Using PET-OMAD-S in UPET, I searched for the share of O replaced by N at which the calculated lattice parameter c of RuWO5 (Amm2) equals 12.58 Å to within 0.01 Å. Calculations can be carried out only at the following settings: 0, 5, 10 and 20 %.

My first run used 5 % and gave a value of 12.44 Å. The result is too low, but one point cannot show the direction of change, so I added a run at 0 %. This gave 12.37 Å. The change was in the wrong direction. Switching to 20 %, on the other side, gave 12.58 Å. The result agrees with the target within the tolerance, and the search was complete after three runs.